**Matching a set shear modulus within crystals of three elements**

The task is to find, among 10 crystals of three elements, the one with a shear modulus of 49.3 GPa within 2.0 GPa. Calculations with MACE-MPA-0+D3(BJ) in MACE treat the candidates one by one. For each candidate, the mean nearest-neighbour distance is already known from earlier calculations:

```
candidate        mean nearest-neighbour distance (Å)
AlGa4P5 (I-4m2)                                 2.36
Lu4SO5 (C2)                                     2.19
Al2SeS2 (Imm2)                                  2.30
Ti2N2O (Cmc2_1)                                 1.86
Bi2TeSe (P3m1)                                  3.01
ZrHfO4 (P-4m2)                                  2.07
GaInTe2 (R3m)                                   2.67
CdSn5O6 (Cm)                                    2.21
GaIn5N6 (P3m1)                                  2.11
Si2PbN4 (Imma)                                  1.89
```

Among crystals of three elements, a larger mean nearest-neighbour distance mostly goes with a lower shear modulus, according to earlier results. The search uses this to choose candidates.

Si2PbN4 comes first and gives 128.6 GPa.

Too high. A candidate with a larger mean nearest-neighbour distance follows, namely GaInTe2 at 2.67 Å, and yields 16.4 GPa.

A straight line through the last two results puts the target at a mean nearest-neighbour distance of about 2.44 Å. Among the remaining candidates, AlGa4P5 comes nearest (2.36 Å) and gives 40.6 GPa.

The last two results, joined by a straight line, point to a mean nearest-neighbour distance of about 2.25 Å. CdSn5O6 (2.21 Å) lies nearest and gives 16.6 GPa.

The step to CdSn5O6 goes the wrong way despite the rule of thumb. The mean nearest-neighbour distance guides the search only roughly. Since the value lies below the target, the search picks ZrHfO4, whose mean nearest-neighbour distance of 2.07 Å is smaller. It gives 47.6 GPa.

The crystal therefore fits the target, which ends the search.